Let me now determine at which strain along [110] under uniaxial stress the band gap of ScAl3N4 (Pm-3m) equals 4.003 eV to within 0.010 eV. I calculate it with GLLB-SC, running GPAW. I should add that the structures themselves were relaxed earlier with PBEsol, not with the method used for these values. The runs I have available cover 0, +1, +2 and +3 % and nothing in between.

I begin at 0 %, which gives 4.149 eV.

My first run used a setting at one end of the range, and the value came out too high. That leaves settings on one side only, so I try +2 % next, which gives 4.005 eV. That meets the target 4.003 eV within the tolerance, and I stop.